WC calculations in SIESTA are used to find, among 11 crystals that contain zinc, one with a volume per atom of 19.83 Å³. A result within 0.80 Å³ counts as a match. Candidates are calculated one by one.

The mean atomic mass of each candidate is already known and listed below.

```
candidate     structure  mean atomic mass (u)
Cu2ZnSnS4           I-4                    55
ZnBe3Se4           P3m1                    51
Zn3GaInO6           R3m                    43
ZnCd2HgS4            P1                    77
ZnCu2SiS4           I-4                    44
K4ZnAs2          C222_1                    53
MgZn2N2           P-3m1                    37
Ca2Zn2S3O          Pmm2                    40
HgZnTe2             R3m                   130
Zn2Si      antifluorite                    53
HfZn2SiO6            R3                    43
```

The choice is guided by earlier results for crystals that contain zinc. In these, a higher mean atomic mass mostly comes with a larger volume per atom. First candidate: Zn2Si, with a volume per atom of 16.44 Å³. This is too low. A crystal with a higher mean atomic mass is next: Cu2ZnSnS4, with 55 u. It gives 19.76 Å³. This crystal is the one sought. The search ends.